### Screening crystals of space group Fm-3m for a target maximum zone-centre phonon frequency without LO shift

Among 9 crystals of space group Fm-3m, the search looks for one with a maximum zone-centre phonon frequency without LO shift of 765 cm⁻¹, within 30 cm⁻¹. Each candidate is calculated separately with PBE in VASP. The following table lists the volume per atom for each candidate, taken from earlier calculations.

```
candidate  volume per atom (Å³)
LaAu3                    22.713
TaFe3                    12.799
K2InAuBr6                33.771
Li3Au                    15.556
Cs2InAgI6                43.448
Ti3Mo                    16.541
ScPb2SbO6                13.732
HfTiGe2O6                12.680
Cs2LiLaI6                46.789
```

In crystals of space group Fm-3m, the maximum zone-centre phonon frequency without LO shift is mostly lower when the volume per atom is larger, as earlier results show. The search uses this trend to pick candidates.

The first candidate is Cs2LiLaI6, with a maximum zone-centre phonon frequency without LO shift of 165 cm⁻¹.

To raise the result, the search moves to a smaller volume per atom, choosing Ti3Mo (16.541 Å³). Its result is 240 cm⁻¹.

With the value too low, HfTiGe2O6 follows, with a smaller volume per atom of 12.680 Å³. It yields 869 cm⁻¹.

The last two results define a straight line that meets the target at a volume per atom of about 13.318 Å³. The nearest remaining candidate, ScPb2SbO6 at 13.732 Å³, yields 762 cm⁻¹.

The value meets the target 765 cm⁻¹ within the tolerance, so this crystal is the result of the search.